### Finding the biaxial strain in the (010) plane at which In2SiGeO7 (Cm) reaches a target density

At which biaxial strain in the (010) plane the density of In2SiGeO7 (Cm) comes to 5.42 g/cm³, within 0.01 g/cm³, is settled here by calculations with PBEsol in the unnamed code. Within this work, runs are possible at -2, -1, 0, +1 and +2 % and at no other settings.

A first run is made at 0 % and gives 5.36 g/cm³. It is known that stretching a crystal usually lowers its density. With the present value too low, the next run therefore uses -1 %, which yields 5.41 g/cm³. Since this result is close enough to the target of 5.42 g/cm³, the search ends.